There are 14 crystals of space group R-3c to choose from, and the aim is a maximum zone-centre phonon frequency without LO shift of 483 cm⁻¹, within 8 cm⁻¹. Each candidate's maximum zone-centre phonon frequency without LO shift is computed separately at the SevenNet-0 level in SevenNet 0.13.0.

Previous calculations provide the volume per atom for all of the candidates. These values are given below.

\begin{tabular}{lr}
\hline
candidate & volume per atom (Å³) \\
\hline
LiBiO3 & 12.7 \\
LaGaO3 & 12.2 \\
Ca4HfO6 & 14.0 \\
GaInO3 & 11.3 \\
Y2O3 & 15.0 \\
AgAu2Sn3 & 23.9 \\
YGaO3 & 11.4 \\
Rb3CuO2 & 24.4 \\
Rb3AgO2 & 26.5 \\
Bi2O3 & 16.7 \\
CuBiO3 & 14.2 \\
GdGaO3 & 11.6 \\
KBiO3 & 15.5 \\
In2O3 & 13.3 \\
\hline
\end{tabular}

In earlier results for crystals of space group R-3c, the volumes per atom and maximum zone-centre phonon frequencies without LO shift have mostly moved in opposite directions, a larger volume per atom usually meaning a lower maximum zone-centre phonon frequency without LO shift. The selection follows this pattern.

For Y2O3, the first crystal calculated, the maximum zone-centre phonon frequency without LO shift is 557 cm⁻¹. As the result exceeds the target, the next candidate should have a larger volume per atom. Bi2O3, with 16.7 Å³, yields 478 cm⁻¹. The result agrees with the target of 483 cm⁻¹ to within the tolerance, so this crystal is the one required.